In this exercise we search among 10 crystals of space group P4/mmm for one whose maximum zone-centre phonon frequency without LO shift is 525.8 cm⁻¹ within 20.0 cm⁻¹. Each candidate is calculated in turn with PET-MAD-S 1.6 in UPET 0.3.1.

For each candidate, the mean nearest-neighbour distance has been calculated before, and we gather these values in the table below.

```
candidate	mean nearest-neighbour distance (Å)
Cs3Rb2Cl5	3.495
Cs2CuBiCl6	2.781
CaLiMg2	3.132
Na2SnPbI6	3.369
Cs5ICl4	3.529
CoNiSi4	2.301
K2TaBiO6	2.182
K2PtF4	2.207
TiTaC2	2.202
Cs4TiSnCl12	2.682
```

Earlier results for crystals of space group P4/mmm show that mean nearest-neighbour distance and maximum zone-centre phonon frequency without LO shift mostly move in opposite directions, so that a larger mean nearest-neighbour distance tends to go with a smaller value of maximum zone-centre phonon frequency without LO shift. We use this to guide the choice among the candidates.

We start with Na2SnPbI6, for which the calculation gives 128.9 cm⁻¹. This is too low, so we turn to a crystal with a smaller mean nearest-neighbour distance: K2PtF4, whose mean nearest-neighbour distance is 2.207 Å. It gives 532.5 cm⁻¹. This is the crystal we were looking for, and it took two runs to find it.